### Picking a crystal by its effective electron mass from crystals of two elements

In this exercise I search 8 crystals of two elements for an effective electron mass of 0.54 mₑ, within 0.01 mₑ, calculating one candidate at a time with LDA in GPAW. For the structures themselves I relied on a prior relaxation with PBE+D3(BJ). Before starting, I list the band gap of the candidates, which earlier calculations have already provided.

```
candidate,band gap (eV)
BiI3 (P-31m),2.01
SiS2 (P2_1/c),2.72
As2S3 (P-1),1.40
MgI2 (CdI2 type),3.47
BeCl2 (Ibam),6.18
MoSe2 (R3m),0.68
CdCl2 (Ibam),2.79
HgS (P3_221),1.18
```

For crystals of two elements, a larger band gap has mostly gone with a smaller effective electron mass in earlier results, and this guides my choice.

For CdCl2, the first candidate, I get an effective electron mass of 0.48 mₑ. Too low. The next candidate should have a smaller band gap, so I pick BiI3 (2.01 eV), which gives 0.33 mₑ. The rule of thumb fails for BiI3, whose result moved away from the target. Clearly band gap does not decide everything. I continue. Since the value is too low, I move to MoSe2, whose band gap is smaller at 0.68 eV. The result is 0.55 mₑ. This is the crystal I was after, which ends the search.